Aim: to find the strain along [110] under uniaxial stress at which the density of GaAs (zinc blende) reaches 4.945 g/cm³, within 0.005 g/cm³. Method: GFN1-xTB calculations in tblite. The protocol allows calculations at -2.4, -1.2, 0, +1.2 and +2.4 % and at no intermediate or further settings.

Run 1, at 0 %, gives 4.986 g/cm³.

At this stage the result is too high, and stretching a crystal usually lowers its density. Setting +1.2 % is therefore run next. It gives 4.960 g/cm³.

On a linear estimate the target lies at about +1.9 %. Of the settings available, +2.4 % is nearest. It gives 4.936 g/cm³.

No setting meets the tolerance. The target of 4.945 g/cm³ lies between the results for the neighbouring settings +1.2 % and +2.4 %, but neither result is close enough. The nearer is +2.4 %, with 4.936 g/cm³. A straight line between the two results reaches the target at about +1.9 %.

The following table lists the runs in full, in the order in which they were done.

```
strain (%)  density (g/cm³)
0                     4.986
1.2                   4.960
2.4                   4.936
```